Target: an electron mean free path at 300 K of 7.89 nm ± 0.30 nm for InTe (rock salt), by adjusting the pressure. Calculations: r2SCAN, the unnamed code. Settings available for runs: 0, 2, 4, 6 and 8 GPa. Intermediate values are not covered.

We start at 0 GPa and obtain 5.21 nm.

Since the first run already sat at the end of the range and fell short of the target, only settings on one side are left. Next is 2 GPa: 6.67 nm.

A straight line through the two latest runs hits the target near 3.7 GPa, so the next run is at 4 GPa. It gives 8.00 nm.

With this result inside the tolerance, the search is complete.